For Zr (hcp), we search for the thickness of a film with (0001) faces that brings the density of states near the Fermi level to 1.25 states/eV per atom, allowing a deviation of 0.02 states/eV per atom. All runs use PBEsol in VASP. Only the following settings are available for runs: 5.2, 7.8, 10.3 and 12.9 Å.

At 5.2 Å, the starting point, the result is 1.68 states/eV per atom. The result at the extreme setting exceeds the target, which leaves settings on a single side. Of these, 7.8 Å is the next to run, and it returns 1.66 states/eV per atom.

The change was in the right direction but too small. Going further, to 10.3 Å, we find 1.54 states/eV per atom. Still short of the target, we go on in the same direction to 12.9 Å, which yields 1.24 states/eV per atom. That is within the tolerance, and the search is complete.

Here is the full list of runs from this exercise, kept in the order of calculation.

| thickness (Å) | DOS within 0.2 eV of the Fermi level (states/eV per atom) |
|---|---|
| 5.2 | 1.68 |
| 7.8 | 1.66 |
| 10.3 | 1.54 |
| 12.9 | 1.24 |